Screening crystals of space group C2/m by minimum direct gap

Among 10 crystals of space group C2/m, which one has a minimum direct gap of 3.765 eV (within 0.100 eV)? We compute candidates singly with WC in FLEUR. Before these calculations, PBEsol relaxes the crystal structures.

Each candidate comes with a known mean atomic mass, listed below.

```
candidate  mean atomic mass (u)
LiNbO3                       30
YAlInN3                      45
NaCu3S2                      46
KCu3S2                       49
RbCu3S2                      57
Sr2BiSbO6                    60
HfTiSn2O8                    49
Pb4TeSe3                    149
Na6LiAuS4                    39
Y6ScInN8                     50
```

Earlier results for crystals of space group C2/m show that those with a higher mean atomic mass mostly have a smaller minimum direct gap. We use this to guide the choice.

1. First we compute Sr2BiSbO6 and find a minimum direct gap of 2.710 eV.
2. The result falls short of the target. Next comes LiNbO3, whose mean atomic mass is lower at 30 u, and it yields 3.720 eV.

This meets the target 3.765 eV, so this crystal is the one we look for. The search ends after two runs.